Which of 10 crystals that contain selenium has a band gap of 1.5 eV, within 0.1 eV? We answer this by calculating one candidate at a time with LDA in Quantum ESPRESSO. The crystal structures had been relaxed with PBEsol before these calculations. Before the search, the mean atomic mass of each candidate is available. The values are these:

| candidate | mean atomic mass (u) |
|---|---|
| ZnCdTeSe (P3m1) | 96.09 |
| ZnBe3Se4 (R3m) | 51.04 |
| HgSe (P3_121) | 139.78 |
| Hg2SeS (Cm) | 128.05 |
| BaSe2 (I4/mmm) | 98.42 |
| Be5CdSe6 (P3m1) | 52.61 |
| NaAsTeSe (P3m1) | 76.12 |
| Zn2SeS (Cm) | 60.45 |
| CuSbSe2 (P3m1) | 85.81 |
| Sn2SeS (P3m1) | 87.11 |

Among crystals that contain selenium, a higher mean atomic mass mostly goes with a smaller band gap, as earlier results show. We use this to choose which candidate to calculate.

We begin with BaSe2. Result: 0.9 eV. Too low. The next candidate should have a lower mean atomic mass, so we take NaAsTeSe, whose mean atomic mass is 76.12 u. Result: 0.6 eV. Against expectation, the value for NaAsTeSe moved away from the target. We keep in mind that the mean atomic mass is only a rough guide and carry on. We are below the target and go to a lower mean atomic mass: the calculation for ZnBe3Se4, with a mean atomic mass of 51.04 u, yields 2.0 eV. From a linear estimate through the two most recent results, the target should lie at a mean atomic mass of about 60.00 u. The next candidate is Zn2SeS, with 60.45 u, and it gives 1.5 eV. This value matches the target of 1.5 eV, so the crystal is the one sought, and we stop here.